The minimum direct gap of crystals that contain potassium: a targeted search

Among 8 crystals that contain potassium, a crystal is sought whose minimum direct gap equals 1.532 eV to within 0.070 eV. Candidates are calculated one after the other with optB88-vdW in SIESTA 5.4.2. All values refer to crystal structures that had been relaxed with r2SCAN in an earlier step.

The following table gives the mean atomic mass of every candidate, which is known in advance.

| candidate | mean atomic mass (u) |
|---|---|
| K2PtCl4 (P4/mmm) | 59.3 |
| K2PdCl4 (P4/mmm) | 46.6 |
| K2NiCl4 (P4/mmm) | 39.8 |
| CsKScAgCl6 (F-43m) | 53.8 |
| KLaSn2O6 (I-42m) | 51.1 |
| CsKAgSbCl6 (F-43m) | 61.4 |
| CsKLaAgCl6 (F-43m) | 63.1 |
| KLaSn2O6 (P4/mmm) | 51.1 |

For crystals that contain potassium, earlier results indicate that the minimum direct gap is mostly larger where the mean atomic mass is higher. The choice of the next candidate follows this. For KLaSn2O6 (P4/mmm), the first candidate, the calculated minimum direct gap is 1.791 eV. Since the value is too high, a candidate with a lower mean atomic mass follows, namely K2PdCl4 with 46.6 u. The calculation gives 1.491 eV. The search is complete, since this crystal meets the target, 1.532 eV.